This section asks which biaxial strain in the (001) plane gives ZnO (P4_2/mnm) a volume per atom of 12.46 Å³, within 0.01 Å³. Each run is a PET-OMAD-S calculation in UPET 0.3.1. Runs are only possible at the following settings: -0.5, 0, +0.5 and +1 %.

At 0 %, the starting point, the result is 12.35 Å³. So far the value is too low. Since stretching a crystal usually gives it more volume, the next run moves to the side that this points to, with +1 %, and gives 12.47 Å³. That is within the tolerance, so the search stops here. If we interpolate between the runs, the point where the result equals 12.46 Å³ lies near +0.917 %.